# Which biaxial strain in the (001) plane gives Ti2ZnPd (P4/mmm) the volume per atom we want

Take Ti2ZnPd (P4/mmm). Which biaxial strain in the (001) plane gives it a volume per atom of 15.24 Å³, to within 0.01 Å³? We'll find out by running PBEsol in SIESTA 5.4.2. The choices are -1, 0, +1 and +2 %. Those are the only settings we can run.

Start with 0 %. It comes out at 15.09 Å³.

Our value is too low. Because stretching a crystal usually gives it more volume, the next step is +1 %. It gives 15.14 Å³.

Good direction. Not enough, though. We push on to +2 % and get 15.24 Å³.

That is within the tolerance. We stop here.